The task is to find the biaxial strain in the (0001) plane at which ZrRuN2 (R-3m) has a minimum direct gap of 0.65 eV, within 0.01 eV. The calculations use LDA in SIESTA. All calculations start from structures relaxed with PBE. Runs are possible only at -1, 0, +1 and +2 %.

The first run is at 0 % and gives 0.60 eV. The value is below the target. With one point the direction is unknown. A second run at −1 % gives 0.55 eV. A linear estimate from the last two runs puts the target at about +1.0 %. The closest setting on offer is +1 %. It gives 0.65 eV. This is within the tolerance. The search ends.